Which of 11 crystals of space group P2/m has a longitudinal speed of sound of 5.41 km/s, within 0.20 km/s? The longitudinal speed of sound is calculated with PET-OMat-S in UPET 0.3.1, one candidate at a time. Earlier calculations provide the volume per atom of every candidate, listed below.

```json
[
  {"candidate": "NbCrMo2N4", "volume per atom (Å³)": 9.910},
  {"candidate": "CrMoSe2C2", "volume per atom (Å³)": 14.766},
  {"candidate": "SrYbMg4Sb4", "volume per atom (Å³)": 28.739},
  {"candidate": "TaW7", "volume per atom (Å³)": 16.378},
  {"candidate": "Ba2Mg3Zr2Co2", "volume per atom (Å³)": 25.454},
  {"candidate": "NaCrMoS4", "volume per atom (Å³)": 20.257},
  {"candidate": "HfW2N3", "volume per atom (Å³)": 10.737},
  {"candidate": "Hf2TiCrN4", "volume per atom (Å³)": 10.506},
  {"candidate": "In6CoCu2Pd3", "volume per atom (Å³)": 19.797},
  {"candidate": "Co2Cu", "volume per atom (Å³)": 11.199},
  {"candidate": "HfV7N8", "volume per atom (Å³)": 9.204}
]
```

The choice is guided by earlier results for crystals of space group P2/m: where the volume per atom is larger, the longitudinal speed of sound is mostly lower.

For Ba2Mg3Zr2Co2, the first candidate, the longitudinal speed of sound is 3.68 km/s. Too low. Next is TaW7, whose volume per atom is smaller at 16.378 Å³, giving 4.90 km/s. A linear estimate from the last two results places the target near a volume per atom of 12.584 Å³. The closest remaining candidate is Co2Cu, at 11.199 Å³, giving 5.52 km/s. The value falls inside the tolerance, so the search stops with this crystal.